# Finding the biaxial strain in the (0001) plane at which Li2AgAuSn2 (P-6m2) reaches a target mean nearest-neighbour distance

For Li2AgAuSn2 (P-6m2), which biaxial strain in the (0001) plane brings the mean nearest-neighbour distance to 2.7887 Å? We accept a result within 0.0020 Å. Calculations are done with LDA, using GPAW 26.7.0. The available settings are -2, -1, 0, +1 and +2 %. No other values can be run.

We start at 0 %. The result is 2.7679 Å. The current result is too low. We know that stretching a crystal usually moves its atoms apart. So we move to +2 %. The result there is 2.7895 Å.

This meets the target of 2.7887 Å. The search took two runs. Interpolated between runs: 2.7887 Å at about +1.93 %.